Which of 8 crystals of three elements had a minimum optical phonon frequency of 194.62 cm⁻¹, within 5.00 cm⁻¹? To find out, we calculated the minimum optical phonon frequency of one candidate at a time, using PBEsol in the unnamed plane-wave code.

The following table shows the bulk modulus for each candidate, taken from earlier calculations.

```
candidate	bulk modulus (GPa)
Al2CuAg (P4/mmm)	112
TiNiSi (half-Heusler)	171
Al3InN4 (I4/mmm)	234
HgSn5Se6 (C2/m)	57
YMnAl (P4/nmm)	79
TiGa2Ag (I-4m2)	114
WMoN2 (R3)	397
Mg2AsH (P4/mmm)	62
```

We used a trend seen in earlier results for crystals of three elements: those with a higher bulk modulus mostly had a higher minimum optical phonon frequency. This guided which candidate we picked. We started with HgSn5Se6. Its minimum optical phonon frequency was 33.65 cm⁻¹. The result was below the target. We therefore picked Al3InN4, with a higher bulk modulus of 234 GPa, and got 191.71 cm⁻¹. This crystal met the target of 194.62 cm⁻¹ within the tolerance, so we stopped.